Target: a mean nearest-neighbour distance of 2.4281 Å for BeTe (zinc blende), within 0.0003 Å. Calculations with PBEsol in the unnamed code search over biaxial strain in the (111) plane. Runs can be made at -0.8, 0, +0.8 and +1.6 % and at no other settings.

A first calculation at 0 % yields 2.4269 Å. Because stretching a crystal usually moves its atoms apart, a value that is too low points to +0.8 %. That setting gives 2.4280 Å. That meets the target of 2.4281 Å within tolerance. The search stops here, after two runs.